One at a time, 13 crystals of two elements are calculated with LDA in FLEUR until one gives an effective hole mass of 0.362 mₑ within 0.020 mₑ. Prior to these calculations, the geometries were relaxed using PBE. From earlier calculations, the minimum direct gap of every candidate is already known and is given in the following table.

| candidate | minimum direct gap (eV) |
|---|---|
| AlN (zinc blende) | 4.023 |
| GeC7 (P-43m) | 2.462 |
| MgO (rock salt) | 4.413 |
| CaO (rock salt) | 3.868 |
| SiC7 (P-43m) | 2.829 |
| SnC7 (P-43m) | 1.447 |
| CdS (zinc blende) | 0.747 |
| CuCl (wurtzite) | 0.407 |
| Cu2O (Pn-3m) | 0.458 |
| GaN (zinc blende) | 1.552 |
| MgO (wurtzite) | 3.301 |
| BAs (zinc blende) | 3.224 |
| SiC (P6_3mc) | 3.284 |

The choice of candidates relies on a trend from earlier results for crystals of two elements: a larger minimum direct gap mostly goes with a larger effective hole mass.

1. We begin with CaO, obtaining 0.828 mₑ.
2. Since the value is too high, SnC7 is tried next, having a smaller minimum direct gap of 1.447 eV. It yields 0.373 mₑ.

With this, the crystal sought is found after two runs.